## Screening of crystals that contain samarium for elastic constant C11

Which of 13 crystals that contain samarium has an elastic constant C11 of 30.8 GPa, within 7.0 GPa? The elastic constant C11 is calculated for one candidate at a time with PET-OMat-S in UPET. From earlier calculations, the candidates have the following formation energies.

| candidate | structure | formation energy (eV/atom) |
|---|---|---|
| CaSm | P4/mmm | 0.1381 |
| Li2NdSm | Heusler | 0.1415 |
| SmBiTe | P4/nmm | -1.0573 |
| SmNi2Si3 | P6/mmm | -0.6112 |
| LaSmCrGa6 | F-43m | -0.4893 |
| LaSm | R-3m | 0.0047 |
| SmInRh2Bi | I4mm | -0.3624 |
| Sm2CuS4 | I4/mmm | -1.3653 |
| NaSmNi4Si2 | P-6m2 | -0.4255 |
| SmTi2AlN | P4/mmm | -0.7595 |
| SmLuTe2 | R-3m | -1.2566 |
| NaSmS2 | P4/mmm | -1.7168 |
| SmScIr4 | F-43m | -0.7338 |

Earlier results for crystals that contain samarium show that those with a higher formation energy mostly have a lower elastic constant C11, which guides the choice of candidates. The first calculation, of SmScIr4, yields 276.9 GPa. To lower the result, Li2NdSm, with a higher formation energy of 0.1415 eV/atom, is calculated next: 28.6 GPa. The search ends here, as this crystal fulfils the requirement.